A target Fermi velocity among crystals of space group R-3m that contain nickel

Among 11 crystals of space group R-3m that contain nickel, one with a Fermi velocity of 3.4 ×10⁵ m/s is sought, within 0.1 ×10⁵ m/s. The Fermi velocity comes from WC runs in SIESTA 5.4.2, one candidate after the other.

The table lists the mean nearest-neighbour distance of each candidate, taken from earlier calculations.

<table>
<tr><th>candidate</th><th>mean nearest-neighbour distance (Å)</th></tr>
<tr><td>CoNi</td><td>2.445</td></tr>
<tr><td>NiPdO2</td><td>1.938</td></tr>
<tr><td>NiCuO2</td><td>1.855</td></tr>
<tr><td>NiAgO2</td><td>1.977</td></tr>
<tr><td>FeNi</td><td>2.479</td></tr>
<tr><td>NiRh</td><td>2.568</td></tr>
<tr><td>NiRu</td><td>2.561</td></tr>
<tr><td>NiPd</td><td>2.595</td></tr>
<tr><td>NiAuO2</td><td>1.977</td></tr>
<tr><td>ZnNi</td><td>2.501</td></tr>
<tr><td>NiCu2Ag</td><td>2.506</td></tr>
</table>

Among crystals of space group R-3m that contain nickel, a larger mean nearest-neighbour distance has mostly gone with a higher Fermi velocity in earlier results. The choice follows this trend.

1. The first candidate is NiPdO2, with a Fermi velocity of 3.1 ×10⁵ m/s.
2. The last result is too low. A larger mean nearest-neighbour distance points to NiAuO2 (1.977 Å), which gives 2.8 ×10⁵ m/s.
3. NiAuO2 breaks the rule of thumb by moving away from the target. The mean nearest-neighbour distance is not the only factor. The search continues from here. Since the value is too low, FeNi is tried next for its larger mean nearest-neighbour distance of 2.479 Å. It gives 3.6 ×10⁵ m/s.
4. That is too high, so the next candidate has a smaller mean nearest-neighbour distance: CoNi, at 2.445 Å. It gives 3.5 ×10⁵ m/s.

This is the crystal that was looked for, so the search ends.